Here's the question. At what share of Y replaced by Ga does the band gap of Y2O3 (R-3c) reach 5.406 eV, within 0.060 eV? We answer it with PBE0 calculations in VASP. Structures first, then these numbers. The structures were relaxed with PBEsol. We can't pick any setting we like. We can run at 0, 25, 50, 75 and 100 %, and only there.

We start at 100 %. That gives 5.268 eV. Too low at the extreme setting. So we can drop that end and look only the other way. 75 % is next. The result is 5.423 eV. That is close enough to 5.406 eV. The search is done after two runs.